We search 10 crystals of three elements for a formation energy of −1.026 eV/atom, with a tolerance of 0.090 eV/atom. Candidates are calculated one by one using PBEsol in SIESTA. For guidance we use the mean atomic mass, which is known for all candidates:

| candidate | mean atomic mass (u) |
|---|---|
| PdWSi (Cm) | 106.12 |
| Sc3CoC4 (Immm) | 30.23 |
| LaP3O9 (C222_1) | 28.91 |
| Cu2AuSn (P3m1) | 110.69 |
| NbAlCo2 (P4/mmm) | 59.44 |
| Cd2TeSe (P4/mmm) | 107.85 |
| Hg2PbS3 (P-3m1) | 117.43 |
| HfTiSi (P4/nmm) | 84.81 |
| ZrTi2N3 (Cmmm) | 38.16 |
| MgFeF4 (Cmmm) | 26.02 |

The search is guided by earlier results for crystals of three elements: where the mean atomic mass is higher, the formation energy is mostly higher too.

1. The search begins with Cu2AuSn, which gives 0.247 eV/atom.
2. The value is too high. NbAlCo2, with a lower mean atomic mass of 59.44 u, comes next and gives −0.369 eV/atom.
3. Since the value is above the target, the next choice is ZrTi2N3, whose mean atomic mass is lower at 38.16 u. The result is −2.089 eV/atom.

This search ends after three runs with no match for the target of −1.026 eV/atom. By the search rule, the mean atomic mass of the wanted crystal should lie between 38.16 u and 59.44 u. No candidate left on the list has a mean atomic mass there. The best result so far was that of NbAlCo2, at −0.369 eV/atom.